A search of crystals that contain lithium for a given volume per atom

Out of 15 crystals that contain lithium, I looked for one with a volume per atom of 25.556 Å³, within 0.600 Å³. Each candidate was calculated in turn using PET-OMAD-S in UPET. The table below gives the mean atomic mass of every candidate, which was known beforehand.

```
candidate,mean atomic mass (u)
Li4Sc2TaNbS8 (C2/m),40.50
LiAlC (half-Heusler),15.31
Li2MgBi (P4/mmm),61.79
LiInSe2 (I-42d),69.93
NaLiS (half-Heusler),20.66
Li13Al5 (P-3m1),12.51
Li2HgSiSe4 (Aem2),69.80
LiGaGe (P6_3mc),49.76
LiRhPb4 (I422),156.44
Li3N (P6_3/mmc),8.71
LiGaSe2 (R3m),58.65
LiAlC (P6_3/mmc),15.31
Li4Sb3Br3 (Cm),63.28
LiZnP (half-Heusler),34.43
LiBeSb (P6_3mc),45.90
```

Previous results indicate that, for crystals that contain lithium, those with a higher mean atomic mass tend to have a larger volume per atom as well. I used this to select the candidates. The calculation for LiGaGe, the first candidate, gives 16.913 Å³. As this is too low, a crystal with a higher mean atomic mass was needed, and LiInSe2, at 69.93 u, gives 25.834 Å³. The result is within the tolerance of the target, which means this is the crystal being looked for. The search took two runs.